## Identification among films that contain indium of a crystal with a given surface energy

The question addressed here is which of 11 films that contain indium reaches a surface energy of 0.9 J/m², with a tolerance of 0.1 J/m². It is answered by calculating the surface energy with PET-MAD-S 1.6 in UPET 0.3.1, candidate by candidate.

The table below shows the mean nearest-neighbour distance of each candidate, as obtained in earlier calculations.

```
candidate           crystal structure    film  mean nearest-neighbour distance (Å)
In6SbAs2P3(10-10)                P31m  19.5 Å                                 2.58
Ga2InSb3(010)                    Imm2  20.2 Å                                 2.68
Al3In2SbAs4(11-20)                R3m   6.3 Å                                 2.49
Sc3In2N5(100)                    C2/m   9.3 Å                                 2.10
GaInAsP(11-20)                   P3m1   8.3 Å                                 2.41
Al2GaIn2P5(11-20)                 R3m   6.0 Å                                 2.37
AlGaInSb3(11-20)                 P3m1   4.4 Å                                 2.65
In2Bi(11-20)                    P-6m2   5.4 Å                                 3.21
Al2In3Sb3As2(100)                Imm2   8.9 Å                                 2.63
La3ScIn2(10-10)                 P-3m1  14.4 Å                                 3.22
Al2In3As2P3(11-20)                R3m   6.1 Å                                 2.44
```

Earlier results for films that contain indium show that those with a larger mean nearest-neighbour distance mostly have a lower surface energy. This trend guides the choice of the next candidate.

The search begins with Al3In2SbAs4(11-20), for which the calculated surface energy is 0.7 J/m². With the value too low, GaInAsP(11-20) is chosen next for its smaller mean nearest-neighbour distance of 2.41 Å. The calculation returns 0.6 J/m². The calculation for GaInAsP(11-20) does not follow the rule of thumb, as the result moves away from the target. Other factors besides the mean nearest-neighbour distance therefore play a part, and further candidates are examined. With the value too low, Al2GaIn2P5(11-20) is chosen next for its smaller mean nearest-neighbour distance of 2.37 Å. The calculation returns 0.9 J/m². The deviation from the target is within the tolerance, which identifies this crystal as the one sought.